## Finding the thickness of a hydrogen-capped film with (11-20) faces that gives SiGe (P-3m1) a wanted band gap

Using PBE in VASP, we look for the thickness of a hydrogen-capped film with (11-20) faces at which the band gap of SiGe (P-3m1) comes to 1.913 eV, with a tolerance of 0.050 eV. Only the settings 5.9, 7.9, 9.9 and 11.9 Å are open to us for calculations.

The first run, at 7.9 Å, gives 1.428 eV. We are below the target but cannot yet tell which way to go, so we run at 5.9 Å as well. This gives 1.922 eV. This meets the target of 1.913 eV within the tolerance, and the search finishes after two runs.